**Finding a crystal with a given surface energy among films with (11-20) faces**

The question is which of 12 films with (11-20) faces has a surface energy of 0.764 J/m² within 0.050 J/m². To answer it, we calculate the surface energy with MACE-MPA-0 in MACE 0.3.16, taking the candidates one by one.

Each candidate's mean nearest-neighbour distance is already available from earlier calculations, and the table below sets these values out.

| candidate | crystal structure | film | mean nearest-neighbour distance (Å) |
|---|---|---|---|
| Ce2NiSi3(11-20) | P-6m2 | 6.0 Å | 2.53 |
| SrMg2As2(11-20) | P-3m1 | 17.6 Å | 2.76 |
| TiO(11-20) | WC type | 7.0 Å | 2.06 |
| GaInSb2(11-20) | R3m | 8.9 Å | 2.72 |
| La2LuYO6(11-20) | P3m1 | 7.6 Å | 2.23 |
| YScIn2N4(11-20) | R-3m | 5.0 Å | 2.27 |
| LaLuO3(11-20) | P3m1 | 3.8 Å | 2.15 |
| Mn2Co2SiGe(11-20) | P-6m2 | 6.0 Å | 2.40 |
| TiTaWC3(11-20) | P3m1 | 9.2 Å | 2.11 |
| GaCuPtAs(11-20) | P3m1 | 5.7 Å | 2.48 |
| HgPbS2(11-20) | R3m | 8.2 Å | 2.58 |
| ScZnInO4(11-20) | R3m | 8.6 Å | 2.02 |

For films with (11-20) faces, earlier results suggest that the mean nearest-neighbour distance and the surface energy tend to move in opposite directions: a larger mean nearest-neighbour distance mostly comes with a lower surface energy. This helps us choose among the candidates. The first candidate is Mn2Co2SiGe(11-20), and the calculation gives a surface energy of 1.753 J/m². Since the result is too high, SrMg2As2(11-20) comes next. Its mean nearest-neighbour distance of 2.76 Å is larger. The calculation gives 0.748 J/m². Since this is within the tolerance of the target, this crystal is the one we were looking for.